At which pressure does the minimum direct gap of GeSn2N4 (I-42d) reach 0.60 eV, within 0.06 eV? Calculations with revPBE in VASP 6.6.1 answer this. A separate relaxation with PBE gave the crystal structures used here. We can compute results at 0, 4, 8 and 16 GPa, and at no other setting.

The first run, at 16 GPa, gives 1.49 eV. The search started from an extreme setting. That run gave a value that was too high. All remaining settings therefore lie on one side. The next choice was 4 GPa, which gave 0.74 eV. A straight line through the last two runs reaches the target at about 1.8 GPa. The nearest available setting is 0 GPa. It gives 0.43 eV. The search ends without a match. The settings 0 GPa and 4 GPa are neighbours, and the target of 0.60 eV lies between their results. Neither result is within the tolerance. The closest is 4 GPa, with 0.74 eV. A straight line between the two results reaches the target at about 2.2 GPa.